### Looking through crystals of three elements for a wanted elastic constant C11

The task is to pick out, from 12 crystals of three elements, a crystal whose elastic constant C11 is 196.65 GPa within 10.00 GPa. Candidates are run one after another with PET-OMat-S in UPET. The candidates and their mean nearest-neighbour distances, known from earlier runs:

```
candidate  structure  mean nearest-neighbour distance (Å)
Pr2SnPb2      P4/mbm                                 3.17
TaVP2         P4/mmm                                 2.49
Al4InSb5         R3m                                 2.71
Ir3RuSn4          R3                                 2.75
ErAg4Re        F-43m                                 2.87
K2InTl         F-43m                                 3.56
Al2MoO6        P-31m                                 1.91
Ni4PdPt2         R3m                                 2.55
Fe2Pd9Pt      P4/mmm                                 2.72
In7As3P4         R3m                                 2.60
NbInS4          R-3m                                 2.58
HgZnTe2        P-4m2                                 2.74
```

Past results for crystals of three elements: where the mean nearest-neighbour distance is larger, the elastic constant C11 is mostly lower. Choosing candidates on that basis.

1. For In7As3P4, taken first, the calculated elastic constant C11 is 97.58 GPa.
2. Since the last result is too low, tried TaVP2 (a smaller mean nearest-neighbour distance, 2.49 Å) and got 232.35 GPa.
3. Linear estimate from the last two results: target near a mean nearest-neighbour distance of 2.52 Å. Closest remaining candidate is Ni4PdPt2 (2.55 Å). Result: 337.79 GPa.
4. Ni4PdPt2 breaks the rule of thumb, moving away from the target. So the mean nearest-neighbour distance does not settle the matter by itself. Carrying on. Going to a larger mean nearest-neighbour distance because the value is too high: NbInS4, mean nearest-neighbour distance 2.58 Å, result 197.60 GPa.

Match found: this is the crystal that was looked for. Search closed.